This search determines which of 13 antimony-doped crystals reaches a substitution energy of 3.41 eV within 0.20 eV. The substitution energy is obtained with PET-OMat-S in UPET, for one candidate per run. Values of change in volume per atom for all candidates are available from earlier calculations and are given in the table.

| candidate | crystal structure | defect | change in volume (%) |
|---|---|---|---|
| ZnCdSnO4 | Imma | Sb-doped, cell of 28 atoms | 1.01 |
| Zr3SiO8 | Cmmm | Sb-doped, cell of 24 atoms | 0.57 |
| Sr2SeS | P4/mmm | Sb-doped, cell of 32 atoms | 1.99 |
| MgZnSn2O6 | R3 | Sb-doped, cell of 40 atoms | -0.19 |
| GeSnTeS | R3m | Sb-doped, cell of 28 atoms | -0.73 |
| SrSiO3 | cubic perovskite | Sb-doped, cell of 40 atoms | 6.11 |
| Mg4SiGeO8 | P3m1 | Sb-doped, cell of 28 atoms | 6.34 |
| NbSiC2 | P6_3mc | Sb-doped, cell of 32 atoms | 0.76 |
| Si3Ge2SnC2 | P3m1 | Sb-doped, cell of 32 atoms | 0.53 |
| Sn2SeS3 | Imm2 | Sb-doped, cell of 24 atoms | 2.38 |
| Mg2Zn2BeS5 | R3m | Sb-doped, cell of 40 atoms | 2.44 |
| Ca3GeO | Imma | Sb-doped, cell of 30 atoms | 1.03 |
| ZrHfS4 | P2_1/m | Sb-doped, cell of 24 atoms | 1.84 |

For antimony-doped crystals, earlier results indicate that change in volume per atom and substitution energy mostly rise together: a larger change in volume per atom goes with a higher substitution energy. This relation is used to select candidates. The search begins with Sb-doped Si3Ge2SnC2, which gives 1.21 eV. The value is too low. Sb-doped Mg2Zn2BeS5, with its larger change in volume per atom of 2.44 %, is calculated next and yields 3.40 eV. This is the crystal that was looked for. No further candidates are examined.